Question: at which pressure does the mean nearest-neighbour distance of Cd5TeSe2S2 (I-4m2) reach 2.610 Å, within 0.002 Å? Calculations with PET-MAD-S 1.6 in UPET answer it. Settings are limited to 0, 0.5, 1 and 2 GPa.

First run at 0 GPa: 2.619 Å. The value so far is too high. Since pressure usually brings the atoms closer together, the next run uses 0.5 GPa, which gives 2.610 Å. That is close enough to the target of 2.610 Å, and the search stops after two runs.